Calculations with PBEsol in GPAW 26.7.0 are used to find the biaxial strain in the (010) plane at which SiSn (Fmmm) has a volume per atom of 27.8 Å³, to within 0.1 Å³. No settings other than -3.6, -2.4, -1.2 and 0 % were considered in the runs.

Starting at 0 %, a value of 28.2 Å³ is obtained.

The result is too high, and stretching a crystal usually gives it more volume. The next setting is therefore −2.4 %, for which 27.4 Å³ is obtained.

The target is estimated at about −1.2 % by a straight line through the last two points. A run at −1.2 %, the nearest available setting, gives 27.8 Å³.

With this, the tolerance is satisfied. In total, three runs were made.